**Finding the biaxial strain in the (100) plane that gives MgZn3O4 (Cm) a chosen in-plane stress**

The question is at which biaxial strain in the (100) plane the in-plane stress of MgZn3O4 (Cm) reaches 4.4 GPa, within 0.5 GPa. We answer it with PBEsol calculations in VASP. No settings other than -2.4, -1.2, +1.2 and +2.4 % can be used for a run.

We begin with +1.2 %, which yields 2.4 GPa. Known from physics: more stretching needs more tensile stress. With the current value too low, the search moves to +2.4 % and obtains 4.5 GPa. The result is within the tolerance, which completes the search. In total we made two runs. An interpolation between the runs places the exact value of 4.4 GPa at about +2.34 %.